## Tuning the lattice parameter c of HfPbSO2 (P4/mmm) by pressure

This memo reports a search for the pressure at which HfPbSO2 (P4/mmm) has a lattice parameter c of 5.09 Å, to within 0.01 Å. All runs use r2SCAN in the unnamed plane-wave code. Only the following settings can be checked: 0, 3, 6 and 12 GPa.

Run 1 was made at 0 GPa and gave 5.16 Å. At this stage the value is too high. Given that pressure usually shortens the lattice parameters, 3 GPa is the setting to try. It returns 5.09 Å. Since this is within tolerance, the search ends after two runs.